We looked for a crystal among 16 crystals of four elements whose formation energy is -2.5691 eV/atom, with a tolerance of 0.1000 eV/atom. Each candidate was calculated in turn with PBEsol in VASP 6.6.1. The table below lists the mean nearest-neighbour distance of each candidate, taken from earlier calculations.

```
candidate	structure	mean nearest-neighbour distance (Å)
Zn2Cd3Se2S3	Cm	2.43
Cd2GeSnAs4	Aem2	2.52
NiAuPdSb	P3m1	2.59
Cs2AgAuO2	Fmmm	2.32
K3Ru2Br10O	I4/mmm	2.54
TiPt2SnS8	C2/m	2.40
Ga3InSb2P6	P-4m2	2.44
Zr4Nb2C3N3	P3m1	2.26
AlGaIn2P4	P-42m	2.42
ZnCdHgSe3	C222	2.55
Mg4PNCl2	I-4m2	2.33
Ca12Si3GeO4	Pmm2	2.49
HgPbTeSe	Pmm2	2.79
SnPb2SeS2	I4mm	2.89
Sr2NbSnO6	I4/m	2.13
ZrHf6TiO16	Amm2	2.01
```

Previous results for crystals of four elements suggest that the mean nearest-neighbour distance and the formation energy tend to rise together: a larger mean nearest-neighbour distance mostly means a higher formation energy. We let this guide our choice.

First we calculated Zn2Cd3Se2S3: -0.6446 eV/atom.

The result is too high. ZrHf6TiO16, with a mean nearest-neighbour distance of 2.01 Å, is a candidate with a smaller mean nearest-neighbour distance, and it gives -3.5563 eV/atom.

From a straight line through the last two results, the target lies at a mean nearest-neighbour distance of about 2.15 Å. The nearest candidate left is Sr2NbSnO6, with 2.13 Å, giving -2.6040 eV/atom.

This crystal fits the target of -2.5691 eV/atom, and the search ends after three runs.